At what pressure is the lattice parameter c of NaCrSe2 (C2/m) 7.173 Å, to within 0.008 Å? We find out with PBE calculations in VASP. Runs are possible only at 0, 1, 2 and 3 GPa.

We start at 3 GPa and get 7.077 Å.
The value so far is too low. Since pressure usually shortens the lattice parameters, the next run uses 2 GPa. It gives 7.125 Å.
A linear estimate places the target at about 1.0 GPa. Since 1 GPa is the nearest available setting, the next run uses it and gives 7.177 Å.
The result is close enough to the target of 7.173 Å. The search stops here.